Calculations with PBEsol, performed in Quantum ESPRESSO, were used to establish at which pressure the entropy at 298 K of LiCu2Si (Heusler) came to 22.2 J/(K·mol of atoms) within a tolerance of 0.2 J/(K·mol of atoms). Only the settings 0, 5, 10, 15 and 20 GPa were accessible to the calculations.

The search began at 0 GPa, where the result was 26.7 J/(K·mol of atoms). Because the opening run sat at an extreme of the range and its result exceeded the target, the search continued from the one side left open. Setting 10 GPa was tried next and yielded 24.0 J/(K·mol of atoms). A straight line through the last two results reached the target at about 16.7 GPa. The nearest available setting was 15 GPa, which gave 23.0 J/(K·mol of atoms). From a linear estimate based on the last two runs, the target was expected at about 19.0 GPa. The next run, at 20 GPa, gave 22.1 J/(K·mol of atoms). The value was within the tolerance, so the search concluded after four runs.